Finding the strain along [001] under uniaxial stress that gives GeO2 (rutile) the wanted volume per atom

The question here is what strain along [001] under uniaxial stress brings the volume per atom of GeO2 (rutile) to 9.273 Å³, to within 0.007 Å³. Calculations with rSCAN in VASP 6.6.1 answer it. The settings we could run are -3.6, -2.4, -1.2 and 0 %. Nothing in between was computed.

Starting at 0 % gives 9.290 Å³.

Stretching a crystal usually gives it more volume. Given that the value is too high, −1.2 % is the sensible next setting, and it gives 9.254 Å³. Between −1.2 % and 0 % there is no other setting, and the target of 9.273 Å³ sits between their results. Neither is within the tolerance. The nearer one is 0 %, giving 9.290 Å³. Drawing a straight line between the two gives about −0.6 % for the target.